Goal: find the strain along [111] under uniaxial stress at which the volume per atom of CoW2Mo (Heusler) reaches 15.074 Å³, within 0.009 Å³. Calculations with EAM in LAMMPS 22 Jul 2025 are used to answer this. Available settings for the runs: -0.8, 0, +0.8 and +1.6 %, and no others.

First run at 0 %: 15.049 Å³. Result too low at this point. It is known that stretching a crystal usually gives it more volume. Following that, +0.8 % was tried and gave 15.095 Å³. No setting meets the tolerance. 0 % and +0.8 % are neighbours and bracket 15.074 Å³, yet both miss. The nearer one is +0.8 %, with 15.095 Å³. Linear interpolation puts the target at roughly +0.43 %.